Target: an effective electron mass of 1.6 mₑ, with a tolerance of 0.1 mₑ, from a pool of 9 crystals that contain boron. We calculate candidates one by one with r2SCAN+rVV10 in VASP. Earlier calculations provide the minimum direct gap for every candidate, listed in the following table.

```
candidate  structure  minimum direct gap (eV)
InBN2           Pmm2                      0.5
Al2B4P3N3       Amm2                      1.5
B2Se3         P3_121                      2.0
In5BN6            R3                      0.5
B2O3          P3_121                      7.7
B2PN            C2/m                      1.5
B2S3          P3_121                      2.5
AlBN2           Pmm2                      3.3
Sc5BN6           R32                      2.4
```

We can use what is known for crystals that contain boron. In earlier results, those with a larger minimum direct gap mostly had a larger effective electron mass, so that is how we pick.

The first candidate is InBN2, and its effective electron mass comes out as 0.2 mₑ. Too low, which points to a larger minimum direct gap. B2O3, at 7.7 eV, gives 1.6 mₑ. That is close enough to 1.6 mₑ. This crystal is the answer, and the search took two runs.